This page records a search among 12 crystals of four elements for a minimum direct gap of 3.8 eV (tolerance 0.1 eV). Each candidate was calculated individually with PBEsol as implemented in Quantum ESPRESSO 7.5. The table below gives, for each candidate, the volume per atom obtained in earlier calculations.

| candidate | structure | volume per atom (Å³) |
|---|---|---|
| YAl4GaN6 | P3m1 | 11.708 |
| BaTa2Bi2O9 | I4/mmm | 13.528 |
| Sr3ZrHf2O9 | P4/mmm | 13.924 |
| ZnCdSeS | Pmm2 | 23.413 |
| Sc2Cu2SeS3 | C2 | 20.944 |
| ScAlIn2N4 | R3m | 11.120 |
| Zn2BeSeS2 | I-4m2 | 18.369 |
| SrHfAl2O6 | Imm2 | 10.273 |
| Li2BeSiO4 | Pc | 8.827 |
| Zr2TiPb3O9 | Pm | 13.845 |
| KSr2AsI2 | P-6m2 | 36.843 |
| GaInAsP | R3m | 24.012 |

Among crystals of four elements, a larger volume per atom has in earlier results mostly gone together with a smaller minimum direct gap, and the search makes use of this.

For KSr2AsI2, the first candidate, the calculated minimum direct gap is 1.0 eV. As the result falls short of the target, the search moves to a smaller volume per atom. The next candidate, GaInAsP (24.012 Å³), yields 0.3 eV. Contrary to the rule of thumb, the result for GaInAsP moved away from the target, so the volume per atom is evidently not the only factor. The search continues. The next candidate is Li2BeSiO4, selected for its smaller volume per atom of 8.827 Å³, since the previous value was too low. Its result is 6.3 eV. The last two results define a straight line. It reaches the target at a volume per atom of about 15.154 Å³. Among those left, Sr3ZrHf2O9 is closest, at 13.924 Å³, and gives 3.7 eV. This is the crystal that was looked for, and the search concludes after four runs.